We searched for the share of Te replaced by Se that gave Sb2Te3 (R-3m) a lattice parameter c of 9.9197 Å, within 0.0400 Å. The calculations used r2SCAN+D3(BJ) in VASP. We could run the calculations at 0, 33.3, 66.7, 83.3 and 100 % and at no other settings.

A first run at 33.3 % came out at 10.4949 Å. That was too high. One run did not show which way to go, so we tried 0 %. It gave 10.6286 Å.

The step led away from the target. On the other side, at 66.7 %, we got 10.1840 Å. The direction was right and the step too short. So we tried 100 %, further on. The value was 9.9261 Å. That fell within the tolerance. No further run was needed.